Matching a target transverse speed of sound within a set of crystals of space group Pm-3m

Which of 10 crystals of space group Pm-3m has a transverse speed of sound of 2.79 km/s, within 0.07 km/s? We calculate the transverse speed of sound with optB88-vdW in SIESTA 5.4.2, one candidate after another.

Previous calculations already determine the volume per atom for every candidate, which the table summarises.

```
candidate,volume per atom (Å³)
Zn3CdO4,10.98
Sn4Se3S,28.00
Pb4Se3S,29.82
Ca3SnO,22.33
Mg4Se3S,20.37
Te,33.60
ZnCd3O4,12.58
Sr3SnO,27.22
Mg3ZnO4,9.76
Zn4Se3S,18.99
```

For crystals of space group Pm-3m, earlier results link a larger volume per atom to a mostly lower transverse speed of sound, and the search relies on this link.

Our first calculation, for Sn4Se3S, gives a transverse speed of sound of 2.31 km/s.

This is too low, so we turn to a crystal with a smaller volume per atom: Ca3SnO, with 22.33 Å³, which gives 3.61 km/s.

Drawing a straight line through the two latest results, we expect the target at a volume per atom of about 25.91 Å³. We take Sr3SnO, at 27.22 Å³ the closest left, and obtain 2.85 km/s.

We reach the target with Sr3SnO, at 2.85 km/s, after three runs.